### Tuning the volume per atom of Ta2AsP (Imm2) by biaxial strain in the (001) plane

The aim is to find the biaxial strain in the (001) plane at which Ta2AsP (Imm2) has a volume per atom of 16.24 Å³, to within 0.02 Å³. Calculations were carried out with PET-OMat-S in UPET. Calculations are available only at -3, -2, -1 and 0 %.

A first calculation at 0 % gives a value of 16.74 Å³.

So far the value is too high. It is known that stretching a crystal usually gives it more volume. The search therefore continues with -1 %, and the result is 16.57 Å³.

The last two runs, joined by a straight line, point to approximately -2.9 %. At -3 %, the closest available setting, the value is 16.25 Å³.

This value meets the target within the tolerance, and the search is therefore complete.